We run VASP 6.6.1 with LDA on Si2Ge (I-4m2) and change the biaxial strain in the (001) plane until the strain normal to the plane lands on 0.45 %, within 0.08 %. The runs are limited to -1, -0.5, +0.5 and +1 %, and nothing in between.

Running first at -1 %, we get 0.79 %.

Right now we are too high. Here the physics helps: a crystal that is stretched in a plane usually gets thinner across it. That points us to +0.5 %, which gives -0.40 %.

The linear estimate from the last two runs puts the target at about -0.57 %. So we go to -0.5 %, the nearest setting we have, which gives 0.40 %.

With 0.40 % at -0.5 %, we meet the target of 0.45 % and stop.